# Searching elemental crystals for a wanted Fermi velocity

The aim is to find, among 9 elemental crystals, a crystal whose Fermi velocity is 5.1 ×10⁵ m/s within 0.4 ×10⁵ m/s. We calculate one candidate after another, using PBE+rVV10L in VASP 6.6.1.

For each candidate, the volume per atom is available from previous calculations and is listed below.

| candidate | structure | volume per atom (Å³) |
|---|---|---|
| Ge | Pm-3m | 19.9 |
| Ti | fcc | 17.2 |
| Mo | fcc | 15.9 |
| Ge | fcc | 19.6 |
| Ta | bcc | 18.1 |
| Nb | bcc | 18.2 |
| Pd | fcc | 15.1 |
| Ti | bcc | 17.0 |
| Pt | hcp | 15.6 |

For elemental crystals, earlier results suggest that the Fermi velocity is mostly higher where the volume per atom is larger. We let this guide the search.

Our first choice is Pt. Its Fermi velocity is 3.6 ×10⁵ m/s. The value is too low. Mo has a larger volume per atom, namely 15.9 Å³, so it comes next, giving 5.4 ×10⁵ m/s. This crystal meets the target of 5.1 ×10⁵ m/s within the tolerance, which ends the search after two runs.